Search over pressure for a target density of CdPbS2 (R3m)

For CdPbS2 (R3m), the pressure is sought at which the density equals 5.4 g/cm³ to within 0.1 g/cm³. The runs were made in VASP with PBE. Runs are possible at 0, 2, 4 and 6 GPa and at no other settings.

A first run was made at 0 GPa, giving 5.2 g/cm³.

The value obtained so far is too low. Since pressure raises the density, the next run is made with 4 GPa, which gives 5.7 g/cm³.

A linear estimate from the last two runs places the target near 1.6 GPa. The closest available setting is 2 GPa, where 5.5 g/cm³ was obtained.

As the target is reached within the tolerance, the search is stopped. Three runs were made in all.